The question addressed was which of 11 crystals of three elements attains a band gap of 5.286 eV, within 0.040 eV. The band gap was calculated successively for single candidates, using GLLB-SC with GPAW. The geometries used were obtained from a preceding relaxation with rev-vdW-DF2.

The mean atomic mass, already known for each candidate, is listed in the following table.

```
candidate	structure	mean atomic mass (u)
Mo4Te7S	Cm	109.1
Ge2TeS	Pmn2_1	76.2
Ge2SeS	Cc	64.1
GaIn3Se4	P3m1	91.3
Ge2As2Te5	P-3m1	103.7
W2SeS3	P-3m1	90.5
Mo4Te7Se	P3m1	113.0
MoTeSe	Cm	100.8
AlB2N3	Cm	15.1
Mo2Te3S	Cm	101.1
PtSn3Se8	C2/m	98.6
```

Since, for crystals of three elements, a higher mean atomic mass has mostly been accompanied by a smaller band gap in earlier results, candidates are chosen with this in view.

W2SeS3 was calculated first, yielding a band gap of 1.283 eV.

The value falls short of the target. Accordingly, Ge2SeS, whose mean atomic mass is lower at 64.1 u, was calculated next and yielded 1.634 eV.

Since the last result was too low, a candidate with a lower mean atomic mass was taken. For AlB2N3 (15.1 u), 5.290 eV was obtained.

This crystal is therefore the one that was sought, and the search is ended.